The goal was to identify which of 10 crystals that contain tellurium has a maximum zone-centre phonon frequency without LO shift of 140.5 cm⁻¹ to within 5.0 cm⁻¹. For this purpose, the maximum zone-centre phonon frequency without LO shift was calculated with MACE-MPA-0 in MACE, one candidate after another. Each candidate's mean atomic mass was known beforehand and is given in the table below.

```
candidate   structure  mean atomic mass (u)
TlTe           I4/mcm                 166.0
HgTe           P3_221                 164.1
MnCoTeSe         P3m1                  80.1
Zn2TeS           P3m1                  72.6
Zn6TeSe5          R32                  76.2
Co3PtTe4         P2/m                 110.3
RbSrLaTeO6      F-43m                  53.6
Zn2GaAgTe4      I-42m                 102.3
TiNbTe2Se2         Pm                  92.3
La2SbTe3       P4/nmm                 130.4
```

Earlier results for crystals that contain tellurium link a higher mean atomic mass to a lower maximum zone-centre phonon frequency without LO shift in most cases, and this tendency served as a guide in choosing among them. The first candidate, Zn6TeSe5, gives a maximum zone-centre phonon frequency without LO shift of 173.7 cm⁻¹. This is above the target, so we turned to a crystal with a higher mean atomic mass, namely TiNbTe2Se2 (92.3 u), which gives 272.5 cm⁻¹. The value for TiNbTe2Se2 departs further from the target, against the expected trend, so the mean atomic mass evidently does not determine the outcome on its own. We nevertheless continued the search. As the value lies above the target, the search continued with La2SbTe3, which has a higher mean atomic mass of 130.4 u and gives 150.8 cm⁻¹. As the value lies above the target, the search continued with HgTe, which has a higher mean atomic mass of 164.1 u and gives 166.1 cm⁻¹. Contrary to the rule of thumb, the result for HgTe moved away from the target, indicating that the mean atomic mass is not the sole factor, and the search continued with the remaining candidates. As the value lies above the target, the search continued with TlTe, which has a higher mean atomic mass of 166.0 u and gives 143.2 cm⁻¹. The crystal thus meets the target of 140.5 cm⁻¹ within the tolerance and is the one the search was aimed at.